To find a crystal among 10 crystals that contain titanium with a formation energy of -1.1170 eV/atom, within 0.1000 eV/atom, the candidates were calculated one by one with AM05, using SIESTA 5.4.2.

For each candidate, the mean nearest-neighbour distance from earlier calculations is collected in the table below.

| candidate | mean nearest-neighbour distance (Å) |
|---|---|
| TiNbCN (P3m1) | 2.18 |
| Ti2CoCu (P4mm) | 2.52 |
| Ti2Ni (antifluorite) | 2.49 |
| TiRuWMoO8 (Pm) | 1.93 |
| TiGeO4 (P-42_1m) | 1.92 |
| TiPtSi2 (Pmn2_1) | 2.51 |
| Ti2CuRu (P4mm) | 2.56 |
| MgTi2O5 (Cmc2_1) | 1.92 |
| KLaTi2O6 (Amm2) | 2.07 |
| HfTiO4 (P-4m2) | 1.98 |

In selecting candidates, I relied on the trend found earlier for crystals that contain titanium: those with a larger mean nearest-neighbour distance mostly showed a higher formation energy.

Starting with Ti2CoCu, the formation energy was found to be -0.1315 eV/atom.

As the result lay above the target, TiNbCN was taken next for its smaller mean nearest-neighbour distance of 2.18 Å, and it gave -0.9629 eV/atom.

A straight line through the last two results gave about 2.12 Å for the mean nearest-neighbour distance at the target. The candidate left closest to this was KLaTi2O6, at 2.07 Å, and it gave -3.1505 eV/atom.

No candidate was found to meet the requirement. From the computed values and the search rule, the mean nearest-neighbour distance of the wanted crystal was expected to lie between 2.07 Å and 2.18 Å. None of the candidates not yet calculated fell there. The best result remained -0.9629 eV/atom, obtained for TiNbCN, after three runs in total.